**Searching among films that contain indium for a given ionisation energy**

Among 11 films that contain indium, one with an ionisation energy of 4.98 eV, within 0.03 eV, is sought. Candidates are calculated one at a time with r2SCAN in VASP. All structures had first been relaxed, using PBE.

Earlier calculations supply the following values of band gap:

```
candidate        crystal structure    film  band gap (eV)
CuInS2(110)                  I-42d   9.9 Å           0.82
In5As2P3(11-20)                R3m   8.6 Å           1.34
GaIn5As6(010)                   Cm  19.4 Å           0.55
In2SeS(100)                 Pmn2_1   8.2 Å           1.66
GaInAsN(11-20)                P3m1   7.4 Å           0.37
InSb(110)              zinc blende   7.0 Å           0.51
YIn2N3(010)                   Immm   9.7 Å           0.68
GaInSb2(11-20)                P3m1   9.1 Å           1.13
In5Sb4As(100)                I-4m2   9.3 Å           0.83
GaIn2Sb2As(010)               Imm2  13.5 Å           0.18
GaIn4As3P2(100)               Imm2   4.2 Å           1.58
```

Earlier results for films that contain indium show that those with a larger band gap mostly have a higher ionisation energy. This guides the choice.

The search starts with YIn2N3(010): 4.15 eV. Too low. Moving to a larger band gap, the next candidate is GaIn4As3P2(100) (1.58 eV), which yields 5.39 eV. The last two results, joined by a straight line, suggest a band gap of about 1.28 eV. Among the rest, In5As2P3(11-20) (1.34 eV) is nearest. It gives 5.34 eV. This is more than the target, which points toward a smaller band gap. In5Sb4As(100), with 0.83 eV, gives 4.83 eV. By a straight line through the last two points, the target lies at a band gap near 0.98 eV. The closest candidate left, GaInSb2(11-20) at 1.13 eV, yields 4.97 eV. The search therefore ends here with the crystal sought.